Among 15 films with (010) faces, a crystal is sought whose ionisation energy equals 5.250 eV, within 0.100 eV. Each candidate is calculated in turn with HSE06@PBE in GPAW 26.7.0. Before these calculations, all structures had been relaxed using r2SCAN.

Earlier calculations give the band gap of each candidate, as listed below.

| candidate | crystal structure | film | band gap (eV) |
|---|---|---|---|
| Al2GaAs3(010) | Imm2 | 12.1 Å | 1.709 |
| GaIn2P3(010) | Imm2 | 18.2 Å | 1.695 |
| Zn5HgTe6(010) | Cm | 19.5 Å | 1.877 |
| TaTlS3(010) | Pnma | 5.2 Å | 2.255 |
| Si2N2O(010) | Cmc2_1 | 5.5 Å | 4.085 |
| Ge2SiN4(010) | P2_1/m | 6.0 Å | 2.671 |
| InAlN2(010) | Cm | 8.3 Å | 2.117 |
| KSb2(010) | C2/m | 6.3 Å | 0.152 |
| Si4GeSn(010) | Imm2 | 12.0 Å, H-capped | 1.043 |
| ZrO2(010) | P2_1/c | 7.8 Å | 3.555 |
| TlAgTe(010) | Pnma | 4.8 Å | 1.136 |
| Al2InSb3(010) | Imm2 | 20.2 Å | 1.163 |
| IrAs2(010) | P2_1/c | 6.1 Å | 0.836 |
| AlIn2As2P(010) | Imm2 | 18.7 Å | 1.526 |
| MgZnO2(010) | Pmc2_1 | 16.8 Å | 3.471 |

Earlier results for films with (010) faces show that those with a larger band gap mostly have a higher ionisation energy, and this guides the choice.

The search starts with InAlN2(010), whose ionisation energy is found to be 6.085 eV. A smaller band gap is needed after this high result, and AlIn2As2P(010), at 1.526 eV, is calculated next, giving 5.285 eV. In total two runs were needed to find the crystal that was looked for.